Following the volume per atom of HfTiSi4 (Amm2) as the biaxial strain in the (010) plane changes, up to the target value

The question here is at which biaxial strain in the (010) plane the volume per atom of HfTiSi4 (Amm2) reaches 14.91 Å³, within 0.03 Å³, and we answer it with PBE calculations in VASP. What we have to work with is a fixed set of settings, namely -3.6, -2.4, -1.2 and 0 %.

We start at 0 %, which gives 15.38 Å³. The value so far is too high, and since stretching a crystal usually gives it more volume, the next setting to try is −1.2 %, which gives 15.14 Å³. Following a straight line through the last two results lands us near −2.4 %. Running at the closest setting, −2.4 %, we get 14.92 Å³. This lands close enough to 14.91 Å³, so we are done after three runs.

Putting it all in one place, the table shows the runs from above in the same order as they were carried out.

| strain (%) | volume per atom (Å³) |
|---|---|
| 0 | 15.38 |
| −1.2 | 15.14 |
| −2.4 | 14.92 |